## Selecting by ionisation energy among films that contain oxygen

The task is to identify, from 8 films that contain oxygen, a crystal whose ionisation energy equals 5.150 eV within 0.090 eV. I proceed candidate by candidate, calculating the ionisation energy with PBEsol in GPAW with local orbitals. The following table summarises the band gap of each candidate, taken from calculations carried out earlier.

```
candidate        crystal structure                    film  band gap (eV)
InAu3O2(0001)                 R-3m                   6.8 Å          0.724
HfTiO4(010)                 P2_1/m                   3.8 Å          4.033
Cd5S3O2(110)                     –  10 Å, O at the surface          0.742
ZnO(10-10)                wurtzite                  11.2 Å          0.882
Nb2O5(010)                    Pmmn                  12.9 Å          0.982
ScInO3(100)                   C2/m                  11.5 Å          1.975
MgTa2O6(100)              P4_2/mnm                   7.1 Å          3.042
Zn2GeSn2O8(100)               C2/m                   5.2 Å          2.204
```

In earlier results for films that contain oxygen, the band gap and the ionisation energy have mostly risen together, a larger band gap going with a higher ionisation energy. I follow this trend in picking the next candidate.

I began with Zn2GeSn2O8(100), for which the ionisation energy comes out as 7.210 eV.

The result is above the target. Moving to a smaller band gap, I took InAu3O2(0001), at 0.724 eV, which gives 4.812 eV.

A straight line through the last two results puts the target at a band gap of about 0.933 eV. Of the remaining candidates, Nb2O5(010) comes nearest, at 0.982 eV, and it gives 5.825 eV.

The straight line through the previous two points meets the target at a band gap near 0.810 eV. I chose Cd5S3O2(110), at 0.742 eV, as the nearest remaining candidate and found 5.450 eV.

The search therefore ends without a match. Taken together with the rule I followed in choosing candidates, the results so far place the wanted crystal at a band gap between 0.724 eV and 0.742 eV, yet none of the candidates I have not tried falls in that interval. The nearest result came from Cd5S3O2(110), at 5.450 eV.